For MnNiPdPt (Pmmm), the pressure is varied until the lattice parameter b equals 3.788 Å within 0.008 Å. Each run is a PBE calculation in VASP. The set of permitted settings is 0, 4, 8 and 16 GPa. Runs outside this set are not possible.

The search starts at 4 GPa, which gives 3.827 Å. Pressure usually shortens the lattice parameters. With the value too high, this points to 8 GPa as the next setting. Result: 3.803 Å. Correct direction, insufficient step. Next: 16 GPa. Result: 3.763 Å. The results for the adjacent settings 8 GPa and 16 GPa enclose 3.788 Å, yet each lies outside the tolerance. The closest result belongs to 8 GPa and amounts to 3.803 Å. Joining the two results by a straight line gives an estimate of about 11.0 GPa for the target.